The question addressed was which of 8 crystals that contain carbon attains a band gap of 2.888 eV, within 0.080 eV. The band gap was calculated successively for single candidates, using HLE16 with VASP. Structural relaxation had been performed with r2SCAN before the calculations reported here.

The mean atomic mass was available for every candidate in advance and is tabulated below.

| candidate | structure | mean atomic mass (u) |
|---|---|---|
| SiC | P6_3mc | 20 |
| Al4C3 | R-3m | 21 |
| SiC2N4 | Pn-3m | 15 |
| Al3GaC3 | Pm | 27 |
| AlGa7C6 | Pm | 42 |
| Ga4C3 | R-3m | 45 |
| SiC | zinc blende | 20 |
| Al3Ga5C6 | Pm | 36 |

In earlier results for crystals that contain carbon, candidates with a higher mean atomic mass mostly showed a smaller band gap. The search is directed accordingly. The first candidate was Ga4C3, for which a band gap of 0.748 eV was obtained. Since the last result was too low, a candidate with a lower mean atomic mass was taken. For Al4C3 (21 u), 1.780 eV was obtained. The value falls short of the target. Accordingly, SiC2N4, whose mean atomic mass is lower at 15 u, was calculated next and yielded 4.826 eV. Since the last result was too high, a candidate with a higher mean atomic mass was taken. For SiC (P6_3mc) (20 u), 2.927 eV was obtained. This crystal is therefore the one that was sought, and the search is ended.